## Screening crystals that contain tin for a given mean nearest-neighbour distance

Which of 12 crystals that contain tin has a mean nearest-neighbour distance of 2.0208 Å, within 0.0100 Å? We answer this by calculating the mean nearest-neighbour distance of one candidate after another with rigid-ion Morse in LAMMPS 22 Jul 2025.

The candidates and their known mean atomic mass are as follows.

| candidate | structure | mean atomic mass (u) |
|---|---|---|
| Mg2Zn2Ge3SnO12 | R3 | 35.40 |
| BaAl2SnO6 | P4/mmm | 40.60 |
| Ti2GeSnO8 | P3 | 34.59 |
| ZrGe2SnO8 | P-1 | 40.27 |
| Zr2TiSnO8 | I-4m2 | 39.75 |
| CaGeSnO5 | C2/c | 38.93 |
| MgTiZnSnO6 | R3 | 35.23 |
| Mg4GeSnO8 | P3m1 | 29.75 |
| SnSiO4 | P2 | 35.13 |
| Ba4ZrTiSn2O12 | I4/mmm | 55.89 |
| TiSn3O8 | Immm | 44.33 |
| SiGeSn6O16 | Pmmm | 44.54 |

Earlier results for crystals that contain tin show that those with a higher mean atomic mass mostly have a larger mean nearest-neighbour distance. This guides the choice of candidates.

The calculation begins with Mg2Zn2Ge3SnO12 and yields 1.9057 Å.

This is below the target, so a crystal with a higher mean atomic mass is next: BaAl2SnO6, with 40.60 u. It gives 2.0176 Å.

With a result matching 2.0208 Å, this crystal is the one sought, identified after two runs.